### Matching a wanted density within crystals that contain gold

There are 11 crystals that contain gold to choose from. We want a density of 8.978 g/cm³, with a tolerance of 0.300 g/cm³. MACE computes one candidate at a time with MACE-MPA-0. The following table shows the mean atomic mass for each candidate. These values are known in advance.

| candidate | mean atomic mass (u) |
|---|---|
| Zr2InAu2 (P4/mbm) | 138.2 |
| CuAu3Sn4 (P-3m1) | 141.2 |
| MnAu2Sn (Heusler) | 141.9 |
| FeAu3 (C2/m) | 161.7 |
| KEuAl2Au2 (Cm) | 106.5 |
| GaAu2 (P6_3/mmc) | 154.6 |
| NaAu2N (P4/mmm) | 107.7 |
| Au3Pd3Sn2 (R-3m) | 143.4 |
| In2AuSb (F-43m) | 137.1 |
| LaTi2AuO6 (P4/mmm) | 52.8 |
| GaAu2BiO4 (P-3m1) | 92.1 |

Among crystals that contain gold, a higher mean atomic mass mostly goes with a higher density. Earlier results show this. We use it to pick the next candidate.

The first candidate is KEuAl2Au2. Its density comes out as 7.196 g/cm³.

Too low. The next candidate needs a higher mean atomic mass. We take In2AuSb, at 137.1 u. The result is 9.063 g/cm³.

This crystal is the one we were looking for. The search ends.